**Searching films with (11-20) faces that contain carbon for a chosen surface energy**

To find a surface energy of 0.63 J/m², within 0.10 J/m², among 8 films with (11-20) faces that contain carbon, we evaluate the candidates one at a time with LDA in SIESTA 5.4.2.

For each candidate, earlier calculations already provide the mean nearest-neighbour distance. The following table summarises these values.

| candidate | crystal structure | film | mean nearest-neighbour distance (Å) |
|---|---|---|---|
| Ti2C(11-20) | R-3m | 7.7 Å | 2.042 |
| Si3C(11-20) | P3m1 | 6.7 Å | 1.975 |
| GeSn2C(11-20) | R3m | 3.9 Å | 2.217 |
| In2CO(11-20) | P-6m2 | 5.8 Å | 2.175 |
| VTlC2(11-20) | R3m | 5.2 Å | 1.943 |
| Sc2SeC(11-20) | R3m | 5.6 Å | 2.183 |
| NbVC(11-20) | P3m1 | 7.6 Å | 2.008 |
| MgSnCS(11-20) | R3m | 3.8 Å | 2.140 |

Earlier results for films with (11-20) faces that contain carbon show that those with a larger mean nearest-neighbour distance mostly have a lower surface energy, and this guides the choice of the next candidate.

For the first candidate, In2CO(11-20), the calculation gives 1.07 J/m². The value lies above the target, and GeSn2C(11-20), with a larger mean nearest-neighbour distance of 2.217 Å, comes next. The calculation yields 0.67 J/m². This crystal is the one the search looks for, so the search ends.